The search concerns which of 14 crystals that contain gallium has a shear modulus of 42.0 GPa to within 3.0 GPa. Candidates are evaluated one by one using SevenNet-l3i5 in SevenNet 0.13.0. Earlier calculations provide the formation energy of every candidate, and these values are collected below.

```
candidate	formation energy (eV/atom)
Sc2AlGaAs4 (Amm2)	-0.5664
Al2Ga3InN6 (P31m)	-0.7195
Ga3Te2S (P-3m1)	-0.2402
MgZnGa4O8 (F-43m)	-1.9541
Li2AlGaO4 (Pc)	-2.3869
Al3GaTeSeS2 (P1)	-0.5896
Al2GaIn5As2P6 (Cm)	-0.3152
Zn2Al2GaInO8 (C2/m)	-2.0954
GaInCu2O5 (P6_3/mmc)	-1.1114
GaAgO2 (R-3m)	-1.2360
SrAlGaGe2O8 (P3)	-2.2337
La3Al2GaO9 (P-3m1)	-3.0786
HfGa6W (C2/m)	-0.1473
Al2GaSb2As (Cm)	-0.2302
```

In previous results for crystals that contain gallium, the formation energy and the shear modulus tend to move in opposite directions, so a higher formation energy is taken to indicate a lower shear modulus when candidates are selected. For Al3GaTeSeS2, chosen as the starting candidate, the shear modulus is found to be 14.7 GPa. A lower formation energy is sought next because the value is too low, and GaAgO2, with a formation energy of −1.2360 eV/atom, gives 43.4 GPa. A value of 43.4 GPa is obtained for GaAgO2, which meets the target of 42.0 GPa, and the search is concluded after two runs.